## The strain along [010] under uniaxial stress at which Ga4In4Se7S (Pm) attains a prescribed density

We determine the strain along [010] under uniaxial stress for which the density of Ga4In4Se7S (Pm) comes to 5.12 g/cm³, within 0.01 g/cm³, by a sequence of calculations with PBE+D3(BJ) in VASP. At settings other than -2.4, -1.2, 0, +1.2 and +2.4 %, no runs could be done.

The search begins at -1.2 %, where the result is 5.21 g/cm³. It is known that stretching a crystal usually lowers its density. With the current value too high, the search therefore moves to 0 %, where the result is 5.18 g/cm³. A linear estimate from the last two results places the target near +2.4 %. The run is made at +2.4 %, the closest available setting, and yields 5.12 g/cm³. The result therefore agrees with the target of 5.12 g/cm³ within the tolerance, and no further run is needed.